Searching crystals of space group I-4m2 for a target minimum optical phonon frequency

For 15 crystals of space group I-4m2, PET-MAD-S 1.6 calculations in UPET determine the minimum optical phonon frequency one crystal at a time until one matches 199 cm⁻¹ within 6 cm⁻¹.

From earlier calculations, the bulk modulus of every candidate is known:

```
candidate    bulk modulus (GPa)
LaPdRuSn2                  86.0
MgZn4Te3Se2                49.5
InCuAg2                    90.3
Al5As2P3                   73.9
Hf3W2C5                   193.0
MgScS2I                    52.2
Si4GeC5                   201.3
In2CuAsS2                  64.3
W2Ge3C5                   192.9
Si3Ge5Sn2                  65.2
AlIn2Sb2P                  51.2
AlIn2Sb2N                  64.6
Al2GaSb2As                 55.5
TiMoN                     237.0
GaIn2As2P                  60.3
```

In earlier results, crystals of space group I-4m2 whose bulk modulus is higher mostly show a minimum optical phonon frequency that is higher. The choice of candidates relies on this. Si3Ge5Sn2 comes first and gives a minimum optical phonon frequency of 48 cm⁻¹. Since the value is too low, we move to a higher bulk modulus and calculate Si4GeC5 (201.3 GPa), which yields 186 cm⁻¹. To raise the value, the next candidate is TiMoN, with a higher bulk modulus of 237.0 GPa. It gives 197 cm⁻¹. That matches the target of 199 cm⁻¹ within the tolerance, and the search ends after three runs.